Target: a density of 7.34 g/cm³ for MoP (WC type), within 0.02 g/cm³. Setting: biaxial strain in the (11-20) plane. Method: r2SCAN+D3(BJ) in the unnamed code. Calculations are available only at -2, -1, 0, +1 and +2 %.

Run one uses 0 % and gives 7.42 g/cm³. The value so far is too high. Since stretching a crystal usually lowers its density, the next run uses +1 %. It gives 7.33 g/cm³. This is within the tolerance of the target, so the search stops.